### Searching over the biaxial strain in the (001) plane for a target volume per atom in ScNbSi2O8 (I-4m2)

For ScNbSi2O8 (I-4m2), which biaxial strain in the (001) plane gives a volume per atom of 11.18 Å³, to within 0.03 Å³? Calculations with PBE, run in VASP, will tell us. The set of available settings is limited to 0, +1.2, +2.4 and +3.6 %.

The first calculation is made at +1.2 % and gives 10.83 Å³. Our value is too low. It is known that stretching a crystal usually gives it more volume, so the search continues with +3.6 %. This gives 11.20 Å³. As this falls within the tolerance, we stop the search, having made two runs in total.